Among 11 crystals that contain strontium, a crystal with a Young's modulus within 2.0 GPa of 63.1 GPa is sought. Each candidate is calculated in turn with PET-MAD-S 1.6, using UPET.

For each candidate, the mean nearest-neighbour distance from earlier calculations is given in the table.

```
candidate,structure,mean nearest-neighbour distance (Å)
Sr2AuPd3Ge4,C222,2.70
SrTl2PbI6,C2/m,3.30
Sr3CdSiGe4,Cm,2.78
SrCa2F6,I4/mmm,2.39
SrAl2GaSi,P-3m1,2.69
BaSrMg4Sb4,P-3m1,3.00
SrPd2AsP,I4mm,2.59
SrCa3Hg2Sn2,P-4m2,3.34
SrTa2NbC6,Cm,1.72
BaSrF4,P4/mmm,2.56
SrPbF4,R-3m,2.52
```

Earlier results for crystals that contain strontium show that those with a larger mean nearest-neighbour distance mostly have a lower Young's modulus. This trend guides the choice of candidates. The first candidate is Sr2AuPd3Ge4, with a Young's modulus of 81.5 GPa. This lies above the target. With its larger mean nearest-neighbour distance of 3.00 Å, BaSrMg4Sb4 is calculated next and gives 62.9 GPa. This crystal meets the target of 63.1 GPa within the tolerance, and the search stops.